Adjusting strain along [0001] under uniaxial stress in Ti5Ge3 (P6_3/mcm) until the mean nearest-neighbour distance matches the target

I want to find the strain along [0001] under uniaxial stress at which the mean nearest-neighbour distance of Ti5Ge3 (P6_3/mcm) reaches 2.5937 Å, within 0.0005 Å, using SevenNet-0 calculations in SevenNet 0.13.0. I can only run the calculations at -3, -1.5, 0, +1.5 and +3 %.

The first run, at -1.5 %, gives 2.5922 Å. The current value is too low, and stretching a crystal usually moves its atoms apart. That points me to 0 %, which came out at 2.5947 Å. I have to stop without a match. The target of 2.5937 Å falls between the results for -1.5 % and 0 %, and no setting lies between those two. Neither result is close enough. 0 % comes nearest, at 2.5947 Å. Interpolating linearly, the target would be reached at about -0.6 %.